To identify which of 12 crystals of four elements reaches a minimum direct gap of 3.912 eV within 0.100 eV, the minimum direct gap is calculated candidate by candidate with vdW-DF-C09 as implemented in SIESTA. The calculations were carried out on structures that had already been relaxed with PBE+D3(BJ). Each candidate's mean atomic mass, already known, is given in the table below.

| candidate | mean atomic mass (u) |
|---|---|
| GeSn3Se4S4 (P3m1) | 72.7 |
| WMo3Se3S5 (P3m1) | 72.4 |
| Bi2Sb2Te3Se3 (Cm) | 128.1 |
| WMoSeS3 (P3m1) | 75.8 |
| NaBH8O7 (P-1) | 9.1 |
| CaZnSn2O4 (I4mm) | 50.9 |
| WMo3SeS7 (P3m1) | 64.6 |
| WMoSe3S (P3m1) | 91.5 |
| CaCdH2F2 (Cmmm) | 32.1 |
| ScGaTeSe2 (R3m) | 80.0 |
| ZnCdH2F2 (Cmmm) | 36.3 |
| HfPt2Se5S (Cm) | 110.6 |

Earlier results for crystals of four elements show that those with a higher mean atomic mass mostly have a smaller minimum direct gap. This trend was used to guide the choice of candidates. The first crystal examined is Bi2Sb2Te3Se3, and its minimum direct gap is 0.226 eV. The value is too low, and NaBH8O7, having a lower mean atomic mass of 9.1 u, is therefore examined. It gives 3.902 eV. The target of 3.912 eV is reached within the tolerance, and the search was completed after two runs with this crystal.